Among 12 crystals of space group P2_1/c, the aim is to find a crystal with a band gap of 3.3 eV, within 0.1 eV. Each candidate is calculated in turn, using revTPSS in VASP 6.6.1. Before these calculations, the crystal structures had been relaxed with a different method, PBEsol. The mean atomic mass of every candidate is already known and is listed in the table below.

| candidate | mean atomic mass (u) |
|---|---|
| IrAs2 | 114 |
| SiGeO4 | 27 |
| CdSb4 | 120 |
| YScAl2O6 | 28 |
| SnSiO4 | 35 |
| FeSbS | 70 |
| La2YScO6 | 51 |
| OsSbS | 115 |
| IrBi2 | 203 |
| YTaO4 | 56 |
| CdP4 | 47 |
| RuSbS | 85 |

In earlier results for crystals of space group P2_1/c, crystals whose mean atomic mass is higher mostly have a band gap that is smaller, which serves as a guide for the selection. For CdP4, the first crystal calculated, the band gap is 0.3 eV. This is too low, so the next candidate should have a lower mean atomic mass. The choice is SiGeO4, whose mean atomic mass is 27 u, and it gives 3.2 eV. Since the result lies within the tolerance around the target of 3.3 eV, this crystal is the one sought, and the search is complete.